For MgZn2O3 (P3m1), the aim is a strain normal to the plane of 1.69 %, within 0.40 %, by adjusting the biaxial strain in the (10-10) plane. Each run is calculated with LDA in SIESTA. Runs could be performed at -3, -1.5, +1.5 and +3 % and at no other settings.

A first calculation at -3 % gives 3.53 %. Since a crystal that is stretched in a plane usually gets thinner across it and the present value is too high, +1.5 % is the natural next setting. It yields -1.74 %. A straight line through the last two runs reaches the target at about -1.4 %. The nearest available setting, -1.5 %, gives 1.76 %. This is close enough to the target, and three runs suffice.